Which of 12 crystals of space group Cm has a minimum direct gap of 0.9 eV, within 0.1 eV? To answer this, we run PBEsol calculations in Quantum ESPRESSO 7.5, one candidate at a time. Earlier calculations give the formation energy of each candidate, as listed below.

```
candidate,formation energy (eV/atom)
ZrHfO4,-3.51
Y2AlGaN4,-1.13
Al3GaS6,-0.98
Ge2SnTe2Se,-0.20
Cd2SeS,-0.59
Ga5As3P2,-0.35
Zn2Al3GaO8,-2.33
MgZn2Be2O5,-2.16
Zn10TeSe8S,-0.64
Zn2SeS,-0.73
Cd6Te5Se,-0.39
Sc4GaInN6,-1.36
```

Earlier results show a trend for crystals of space group Cm. When their formation energy is higher, their minimum direct gap is mostly smaller, so I let this guide the choice.

Our first calculation treats Cd6Te5Se and gives a minimum direct gap of 0.5 eV. With the result below the target, we turn to a lower formation energy. The candidate Zn2SeS has a formation energy of -0.73 eV/atom and gives 1.6 eV. The last two results suggest, by a straight line, a formation energy of about -0.51 eV/atom for the target. Among the candidates left, Cd2SeS (-0.59 eV/atom) is nearest, and its result is 0.7 eV. The value falls short of the target. We therefore try Zn10TeSe8S, which has a lower formation energy of -0.64 eV/atom, and obtain 0.9 eV. That is close enough to 0.9 eV, and the search ends with this crystal.